Finding the biaxial strain in the (0001) plane that gives TiS2 (CdI2 type) the wanted maximum zone-centre phonon frequency without LO shift

The goal is a maximum zone-centre phonon frequency without LO shift of 368.98 cm⁻¹, within 3.00 cm⁻¹, for TiS2 (CdI2 type). The setting to adjust is the biaxial strain in the (0001) plane, and each run uses PBE+D3(BJ) in GPAW. Keep in mind that calculations are possible at -3, 0, +1.5 and +3 % only.

The search begins at 0 %, which gives 382.77 cm⁻¹. At this point the result is too high, but one run cannot show the direction. A second run at +1.5 % yields 368.38 cm⁻¹.

With 368.38 cm⁻¹ at +1.5 %, the search is finished after two runs. If one interpolates between the runs, 368.98 cm⁻¹ itself falls at about +1.44 %.